The task was to find which of 11 crystals of three elements had a longitudinal speed of sound of 6.1 km/s, within 0.2 km/s. The longitudinal speed of sound was calculated with PET-OMat-S in UPET 0.3.1 for one candidate at a time.

We started from the mean nearest-neighbour distance of the candidates, which earlier calculations had already provided, as given below.

```
candidate         mean nearest-neighbour distance (Å)
Pt4SiGe3 (Pm)                                    2.46
Ru4Ge3Pb (R3)                                    2.52
MnRhS4 (P2_1/c)                                  2.26
TiMoN2 (R-3m)                                    2.13
Al2CoCu (P2_1)                                   2.42
Lu2Fe3Si5 (Ibam)                                 2.41
TiNbN2 (P2/m)                                    2.14
AlCo5Ag6 (P3m1)                                  2.64
TiTaSi2 (R-3m)                                   2.55
TiCuAg (P3m1)                                    2.70
Pb7TeSe6 (C2/m)                                  3.11
```

The choice of the next candidate followed earlier results for crystals of three elements, in which a larger mean nearest-neighbour distance was mostly accompanied by a lower longitudinal speed of sound.

We started with TiNbN2, which gave 8.0 km/s. With the result too high, we chose Pt4SiGe3, whose mean nearest-neighbour distance of 2.46 Å was larger. Its calculation gave 4.0 km/s. Drawing a straight line through the last two results gave a mean nearest-neighbour distance of about 2.29 Å for the target. We chose MnRhS4, whose mean nearest-neighbour distance of 2.26 Å was nearest among those left, and obtained 7.6 km/s. A linear estimate from the last two results placed the target near a mean nearest-neighbour distance of 2.34 Å. The closest remaining candidate was Lu2Fe3Si5 (2.41 Å), which gave 6.2 km/s. This crystal met the requirement, and no further candidates were checked.